### Search among crystals of four elements for a specified shear modulus

This memo reports a search among 11 crystals of four elements for one with a shear modulus of 106 GPa, to within 2 GPa. Candidates are calculated one after another with HSEsol using the unnamed plane-wave code. Below are the candidates with their volume per atom, obtained in earlier calculations.

| candidate | volume per atom (Å³) |
|---|---|
| Ga2Cu2SeS3 (C2) | 19.03 |
| GaCuSeS (Cc) | 19.78 |
| Ga2Cu2Se3S (C2) | 20.56 |
| ZnGaCuS3 (Cm) | 18.68 |
| Sr2ScRuO6 (Fm-3m) | 12.32 |
| MgZnGe2As4 (I-4) | 23.14 |
| HfZn3AlGa2 (C2/m) | 17.62 |
| LiAl2AgSe4 (I-4) | 23.29 |
| LiAl2AgTe4 (I-4) | 29.42 |
| LiAl2AgS4 (I-4) | 20.05 |
| HfZn3Al2Ga (C2/m) | 17.70 |

For crystals of four elements, earlier results link a larger volume per atom to a lower shear modulus in most cases. The choice of candidates follows that trend.

1. A first calculation for ZnGaCuS3 returns 37 GPa.
2. Too low. Moving to a smaller volume per atom, the next candidate is Sr2ScRuO6 (12.32 Å³), which gives 105 GPa.

This is the crystal the search was looking for, so it ends here.